**Matching a target maximum lasting d-shell moment among crystals that contain copper**

Among 11 crystals that contain copper, we look for one with a maximum lasting d-shell moment of 0.331 μB, within 0.040 μB, calculating each candidate separately with PBEsol+DMFT in w2dynamics. Before these calculations, all structures were relaxed with r2SCAN. The DMFT results are for the paramagnetic state at 600 K. Earlier calculations give the maximum instantaneous d-shell moment for every candidate, as shown in the table.

```json
[
  {"candidate": "CuPd2 (I4/mmm)", "max. instantaneous moment of a d shell (μB)": 0.6},
  {"candidate": "TaCuRu2 (Heusler)", "max. instantaneous moment of a d shell (μB)": 1.5},
  {"candidate": "Fe7Cu (Fm-3m)", "max. instantaneous moment of a d shell (μB)": 2.4},
  {"candidate": "Co2CuPtO4 (P2/m)", "max. instantaneous moment of a d shell (μB)": 1.1},
  {"candidate": "Al4CuRu (C2/m)", "max. instantaneous moment of a d shell (μB)": 1.4},
  {"candidate": "ZnCuS2 (P3m1)", "max. instantaneous moment of a d shell (μB)": 0.3},
  {"candidate": "ZnCuSn2O6 (R3)", "max. instantaneous moment of a d shell (μB)": 1.0},
  {"candidate": "CuBC4N4 (P-43m)", "max. instantaneous moment of a d shell (μB)": 0.3},
  {"candidate": "Co2NiCuSn4 (C2/m)", "max. instantaneous moment of a d shell (μB)": 1.4},
  {"candidate": "TiCu2 (Cmcm)", "max. instantaneous moment of a d shell (μB)": 1.7},
  {"candidate": "Al4CoCu (C2/m)", "max. instantaneous moment of a d shell (μB)": 1.3}
]
```

Earlier results for crystals that contain copper show that those with a larger maximum instantaneous d-shell moment mostly have a larger maximum lasting d-shell moment. This guides the choice of candidates.

Calculating Al4CuRu first gives a maximum lasting d-shell moment of 0.040 μB. Since the value is too low, we turn to TiCu2, with a larger maximum instantaneous d-shell moment of 1.7 μB. The result is 0.318 μB. This is the crystal that was sought, and no further candidates need to be checked.